The task is to find the share of Si replaced by Sn at which the lattice parameter a of SiGe (zinc blende) reaches 5.745 Å, within 0.030 Å. Calculations with PBE in CP2K answer this. Calculations are available only at 0, 25, 50, 75 and 100 %.

The first run is at 50 %. It gives 5.909 Å. The result is too high. A single run cannot show the direction. The next run is at 0 %, and it gives 5.605 Å. A linear estimate from the last two runs puts the target near 23 %. The closest setting that can be used is 25 %. The run there gives 5.755 Å. The tolerance is met. The search took three runs in total.